Using CP2K with PBE, a series of runs for Ni2AuSn (P4/mmm) was made to locate the biaxial strain in the (001) plane that gives a density of states near the Fermi level of 0.534 states/eV per atom to within 0.005 states/eV per atom. At 0, +1.2, +2.4 and +3.6 %, and at no other setting, runs could be performed.

Starting at 0 %, the calculation yields 0.630 states/eV per atom. At the outermost setting the value already exceeded the target, which leaves settings on one side only. Of these, +2.4 % is run next, with a result of 0.549 states/eV per atom. Since the previous step helped but fell short, +3.6 % is tried next and gives 0.536 states/eV per atom. That is close enough to 0.534 states/eV per atom, and the search concludes after three runs.